In this exercise, the elastic constant C12 of 12 crystals of space group R3m that contain phosphorus is calculated one at a time with PET-MAD-S 1.6+D3(BJ) in UPET 0.3.1 until one comes within 1 GPa of 23 GPa.

The table below lists the formation energy of every candidate, taken from earlier calculations.

| candidate | formation energy (eV/atom) |
|---|---|
| In5As3P2 | -0.36 |
| In7Sb4P3 | -0.22 |
| Al5Sb2P3 | -0.44 |
| Al8As5P3 | -0.64 |
| LuAgPF | -1.74 |
| Al2AsP | -0.65 |
| SnPbP2 | 0.03 |
| AlGa3In3P7 | -0.44 |
| Zn2PBr | -0.55 |
| Zn2PI | -0.46 |
| In5As2P3 | -0.36 |
| Al5AsP4 | -0.69 |

In earlier results for crystals of space group R3m that contain phosphorus, crystals with a higher formation energy mostly show a lower elastic constant C12. That is the rule used here to select candidates.

The search begins with Al2AsP, whose elastic constant C12 is 46 GPa.

Too high. A higher formation energy is needed, so SnPbP2 (0.03 eV/atom) is next, giving 23 GPa.

The search among the candidates therefore ends with this crystal, whose result lies within the tolerance.